Target: a density of 5.56 g/cm³, within 0.20 g/cm³, for one of 10 crystals of space group P-3m1. Calculations are done one at a time with PBEsol in Quantum ESPRESSO 7.5. Listed below is the mean atomic mass of every candidate, known in advance.

```json
[
  {"candidate": "K3NaCr2O8", "mean atomic mass (u)": 26.59},
  {"candidate": "ScInCu2O4", "mean atomic mass (u)": 43.86},
  {"candidate": "La2ScTl9", "mean atomic mass (u)": 180.18},
  {"candidate": "Hf2TiC2N", "mean atomic mass (u)": 73.81},
  {"candidate": "CaZn2Sb2", "mean atomic mass (u)": 82.87},
  {"candidate": "CrAgTe2", "mean atomic mass (u)": 103.77},
  {"candidate": "CrAuTe2", "mean atomic mass (u)": 126.04},
  {"candidate": "ZrHf2C2N", "mean atomic mass (u)": 81.04},
  {"candidate": "CrCuTe2", "mean atomic mass (u)": 92.69},
  {"candidate": "La3C2I", "mean atomic mass (u)": 94.61}
]
```

Among crystals of space group P-3m1, a higher mean atomic mass mostly goes with a higher density, according to earlier results. The choice follows this. Run 1 is K3NaCr2O8. Result: 2.83 g/cm³. The result is below target. Next comes Hf2TiC2N, whose mean atomic mass is higher at 73.81 u, and it gives 10.90 g/cm³. Drawing a straight line through the two latest points gives a mean atomic mass of roughly 42.56 u. ScInCu2O4, with 43.86 u, is nearest and yields 5.60 g/cm³. Close enough to 5.56 g/cm³, so this crystal is the answer. Stopped after three runs.